# Screening crystals of space group I4_1md that contain nitrogen for a target density of states near the Fermi level

To find which of 8 crystals of space group I4_1md that contain nitrogen had a density of states near the Fermi level of 0.760 states/eV per atom (tolerance 0.020 states/eV per atom), I calculated the density of states near the Fermi level candidate by candidate using the unnamed plane-wave code with PBEsol. For each candidate, the mean nearest-neighbour distance from earlier calculations is shown in the table.

```
candidate	mean nearest-neighbour distance (Å)
VMoN	2.006
ZrNbCN	2.221
TiMoN	2.037
TiNbCN	2.127
HfNbCN	2.211
WMoN	2.085
TiWN	2.067
TiSiN	1.947
```

I relied on a trend seen in earlier results for crystals of space group I4_1md that contain nitrogen: a larger mean nearest-neighbour distance mostly came with a lower density of states near the Fermi level. My first pick was ZrNbCN, with a result of 0.325 states/eV per atom. The result fell short, so the next pick was VMoN, which has a smaller mean nearest-neighbour distance (2.006 Å). That gave 0.475 states/eV per atom. Since the value was too low, I went for TiSiN, with a smaller mean nearest-neighbour distance of 1.947 Å. It came out at 0.751 states/eV per atom. With this crystal inside the tolerance, the search was complete after three runs.